### The band gap of Al2Se2BrCl (Pmm2) as a function of biaxial strain in the (001) plane, and where it hits the target

Target: a band gap of 2.99 eV for Al2Se2BrCl (Pmm2), with a tolerance of 0.03 eV. The setting to vary is the biaxial strain in the (001) plane, and the calculations use PBE0 in PySCF 2.15.1. Before these calculations, the structures were relaxed with PBE+D3(BJ). Only the settings -2.4, -1.2, 0, +1.2 and +2.4 % are available, so the search is limited to these values.

At 0 %, the first result is 2.70 eV.

This falls short of the target. A second run at +2.4 % shows how the value responds, giving 2.99 eV. That is within the tolerance, and the search ends after two runs.